Which of 12 crystals of four elements has a bulk modulus of 53 GPa, within 4 GPa? The bulk modulus was calculated for one candidate at a time with PBE in CP2K 2026.2. Values of the volume per atom from earlier calculations are available for all candidates and are shown in the table.

<table>
<tr><th>candidate</th><th>structure</th><th>volume per atom (Å³)</th></tr>
<tr><td>Sr6BiSbN2</td><td>Fm-3m</td><td>28.854</td></tr>
<tr><td>Al2GaSbP2</td><td>P3m1</td><td>23.942</td></tr>
<tr><td>Y4MgZnSe8</td><td>F-43m</td><td>28.073</td></tr>
<tr><td>NaScPd6O8</td><td>Pm-3</td><td>12.104</td></tr>
<tr><td>AlIn3Sb2As2</td><td>Cmm2</td><td>31.524</td></tr>
<tr><td>B3BiSbAs</td><td>P3m1</td><td>17.927</td></tr>
<tr><td>Ba2HfTiS6</td><td>Fm-3m</td><td>23.978</td></tr>
<tr><td>Cd3TeSeS</td><td>P3m1</td><td>30.789</td></tr>
<tr><td>Ti2NbVSi4</td><td>Pmmm</td><td>14.558</td></tr>
<tr><td>ZnSnTeSe</td><td>R3m</td><td>29.384</td></tr>
<tr><td>B3SbAsP</td><td>P3m1</td><td>14.742</td></tr>
<tr><td>YPbPS</td><td>P4/mmm</td><td>24.632</td></tr>
</table>

Among crystals of four elements, a larger volume per atom has in earlier results mostly gone together with a lower bulk modulus, and the search makes use of this.

1. A first calculation on Ti2NbVSi4 yields 148 GPa.
2. To lower the result, a candidate with a larger volume per atom is needed. Sr6BiSbN2, at 28.854 Å³, gives 44 GPa.
3. Linear estimate from the last two results: a volume per atom of about 27.617 Å³. The closest remaining candidate is Y4MgZnSe8, at 28.073 Å³. It gives 53 GPa.

Since the value is within the tolerance, this crystal is identified as the one sought, and no further candidates need to be examined.